Among 12 crystals of 5 elements, we look for one whose band gap is 1.23 eV, give or take 0.20 eV, using HSE06 in VASP to calculate one candidate after another. All geometries had first been relaxed with r2SCAN, a different method from the one used here.

What is known in advance is the mean atomic mass of each candidate, given in the following table.

```
candidate,structure,mean atomic mass (u)
Sr2Li2SeSF2,P4mm,42.27
Mg3Sc2Al3InO12,Cm,26.22
Zn2SnPbSb2As2,Ama2,106.25
In2CuAgTe2Se2,C2,101.77
Al2Ga5InSb2P6,Fmm2,59.17
LaAg2BiSe2O2,P4mm,94.20
SrCaZrHfO6,F-43m,49.34
Cd2Cu4Si2TeSe7,Cm,75.97
NaLi2Lu3Rh3Sb3,Imm2,102.98
Al3B3Sb2PN3,P31m,35.82
MgCu2SiSe3S,Cm,56.06
Zn3CuSiSn3P8,C2,55.73
```

A pattern from earlier results for crystals of 5 elements helps here: those whose mean atomic mass is higher mostly have a band gap that is smaller.

We begin with MgCu2SiSe3S. Its band gap comes out as 2.24 eV. The value is above the target, so the next choice is Al2Ga5InSb2P6, with a higher mean atomic mass of 59.17 u, and it gives 1.41 eV. This is the crystal the search was looking for, found after two runs.